I wanted to find the pressure at which the density of CdSe (wurtzite) reaches 5.905 g/cm³, within 0.040 g/cm³, using PET-OMat-S calculations in UPET. Only the settings 0, 2, 4, 6 and 8 GPa are open to me for calculations.

I began with a run at 0 GPa, which gave 5.315 g/cm³. So far the result is too low. It is known that pressure raises the density. On that basis I continued with 4 GPa, which gave 5.729 g/cm³. From a straight line through the last two runs I expected the target near 5.7 GPa. The run at 6 GPa, the nearest setting, gave 5.901 g/cm³. The result lies within the tolerance of the target, so no further runs are needed.